**Finding the biaxial strain in the (0001) plane that gives CuSn (NiAs type) a target Drude plasma energy**

We want to find the biaxial strain in the (0001) plane at which CuSn (NiAs type) has a Drude plasma energy of 8.16 eV, to within 0.01 eV, using PBEsol in the unnamed code. Runs are only possible at the following settings: -2.4, -1.2, 0, +1.2 and +2.4 %.

A first run at -1.2 % comes out at 8.23 eV. Since the value is too high and one point alone gives no direction, we try -2.4 % next, which yields 8.28 eV. Fitting a straight line through the two most recent results gives about +0.5 %, and the nearest setting, 0 %, yields 8.21 eV. A linear estimate based on the last two runs suggests about +1.7 %, so the next run is at +1.2 %, which comes out at 8.18 eV. A straight line through the last two runs reaches the target at about +2.0 %. The nearest available setting is +2.4 %, and it gives 8.15 eV. That is close enough to the target of 8.16 eV, and no further runs are needed.